The question is which of 11 crystals with the cubic perovskite structure that contain oxygen has a longitudinal speed of sound of 9.2 km/s, within 0.1 km/s. We calculate the longitudinal speed of sound one candidate at a time with optB88-vdW in CP2K. For reference, the known values of mean atomic mass are:

```
candidate  mean atomic mass (u)
CaTiO3                       27
PbTiO3                       61
PbZrO3                       69
SrSnO3                       51
HfPbO3                       87
BaSnO3                       61
MgSnO3                       38
CaSnO3                       41
SrTiO3                       37
BaTiO3                       47
SnPbO3                       75
```

Earlier results for crystals with the cubic perovskite structure that contain oxygen show that a higher mean atomic mass mostly goes with a lower longitudinal speed of sound. We use that to guide the choice.

1. Starting with HfPbO3, we get a longitudinal speed of sound of 5.4 km/s.
2. Too low. Next is CaTiO3, whose mean atomic mass is lower at 27 u, and it gives 9.2 km/s.

The search is done, since this crystal is the match. Total: two runs.